Among 11 crystals of space group Cm, the aim is to find a crystal with a volume per atom of 13.031 Å³, within 0.800 Å³. Each candidate is calculated in turn, using PBEsol in the unnamed plane-wave code. The mean atomic mass of every candidate is already known and is listed in the table below.

```
candidate      mean atomic mass (u)
CrWN2                            66
Si8SnC3                          32
AlGaIn4P6                        62
Ga5Sb4As                         91
ZnCd5O6                          60
Cd2Cu4Sn2Te7S                   103
AlGa2InBi3As                    123
Ba4CdSnAs4                      108
Ti3CrCN3                         31
W3Mo2N5                          81
Si9GeSnC                         38
```

Since, among crystals of space group Cm, the volume per atom has mostly been larger where the mean atomic mass is higher, the workflow takes this into account when choosing the next candidate.

The first calculation, for Ba4CdSnAs4, yields 32.057 Å³.

With the last result too high, Si9GeSnC is chosen next for its lower mean atomic mass of 38 u. Its calculation gives 19.334 Å³.

This is too high, so the next candidate should have a lower mean atomic mass. The choice is Ti3CrCN3, whose mean atomic mass is 31 u, and it gives 9.172 Å³.

Drawing a straight line through the two most recent results places the target near a mean atomic mass of 34 u. The nearest remaining crystal is Si8SnC3, at 32 u, which yields 15.495 Å³.

With the results in hand, the search comes to an end without a crystal that fits. Both the guiding rule and the values so far indicate a mean atomic mass between 31 u and 32 u for the wanted crystal, but the untried candidates all fall outside that range. The best approach to 13.031 Å³ was Si8SnC3's, at 15.495 Å³.